# A crystal with the wanted minimum direct gap, picked from crystals that contain gallium

This search goes through 11 crystals that contain gallium looking for a minimum direct gap of 1.215 eV (tolerance 0.090 eV). Each candidate is calculated on its own, using PBEsol in VASP 6.6.1. Each candidate's volume per atom is known from previous calculations and listed below.

```json
[
  {"candidate": "ScGaO3", "structure": "I4/mcm", "volume per atom (Å³)": 10.25},
  {"candidate": "Y2GaInO6", "structure": "P-3m1", "volume per atom (Å³)": 13.97},
  {"candidate": "Al3Ga3As2N4", "structure": "Cm", "volume per atom (Å³)": 13.90},
  {"candidate": "Ga2PN", "structure": "Pmc2_1", "volume per atom (Å³)": 15.30},
  {"candidate": "MgScGaC2", "structure": "P-4m2", "volume per atom (Å³)": 14.37},
  {"candidate": "GaAuO3", "structure": "C2/c", "volume per atom (Å³)": 11.96},
  {"candidate": "AlGaSbAs", "structure": "I2_12_12_1", "volume per atom (Å³)": 25.70},
  {"candidate": "ZnGa2Te4", "structure": "I-4", "volume per atom (Å³)": 29.59},
  {"candidate": "GaIn4P5", "structure": "Imm2", "volume per atom (Å³)": 24.25},
  {"candidate": "AlGa5In2N8", "structure": "Cm", "volume per atom (Å³)": 12.19},
  {"candidate": "ScAl6GaN8", "structure": "Pm", "volume per atom (Å³)": 11.02}
]
```

The choice is guided by earlier results for crystals that contain gallium, where a larger volume per atom mostly came with a smaller minimum direct gap.

The first run is MgScGaC2, giving 0.146 eV.

Below target. Next is ScGaO3, with a smaller volume per atom (10.25 Å³). Result: 2.519 eV.

Going by a linear estimate, the target sits at a volume per atom of about 12.51 Å³. We ran AlGa5In2N8 (12.19 Å³), the closest left, and got 1.152 eV.

This one fits 1.215 eV within the tolerance, so the search ends here after three runs.